Among 14 crystals of space group P-43m, I searched for one with a volume per atom of 11.511 Å³, within 0.800 Å³. The calculations used PET-MAD-S 1.6 in UPET 0.3.1, one candidate per run.

This table lists the known mean atomic mass of every candidate.

| candidate | mean atomic mass (u) |
|---|---|
| LiPF4 | 18.98 |
| SiGe4Sn3 | 84.34 |
| Nb4Ge3C | 75.19 |
| Cu4SnN4 | 47.66 |
| GeSn4C3 | 72.94 |
| Cu4SnP4 | 55.20 |
| Sr4Cl5F3 | 48.73 |
| Au4AsF | 146.97 |
| AlBi3N4 | 88.74 |
| In4Sb3P | 106.94 |
| GaAl3N4 | 25.84 |
| Li2Zn3Te4 | 80.05 |
| Zn3CdTe4 | 102.37 |
| Ga3AlN4 | 36.52 |

Earlier results for crystals of space group P-43m show that those with a higher mean atomic mass mostly have a larger volume per atom. I used that to choose among the candidates. The first candidate is GaAl3N4. Its volume per atom comes out as 10.675 Å³. The result is below the target. I moved to a crystal with a higher mean atomic mass, Ga3AlN4 with 36.52 u. It comes out at 11.133 Å³. So this is the crystal that meets 11.511 Å³.